### AlP (zinc blende): setting the in-plane stress by biaxial strain in the (001) plane

Calculations with PET-OMat-S, run in UPET, are used to find the biaxial strain in the (001) plane at which AlP (zinc blende) has an in-plane stress of -1.46 GPa to within 0.30 GPa. Calculations are restricted to -2, -1, +1 and +2 %, with no values in between.

A first run at -2 % yields -2.66 GPa. Because more stretching needs more tensile stress, a value that is too low points towards +1 %. That setting yields 1.22 GPa. A linear estimate from the last two runs puts the target near -1.1 %. The closest setting available, -1 %, gives -1.33 GPa. That is close enough to -1.46 GPa, and the search finishes here.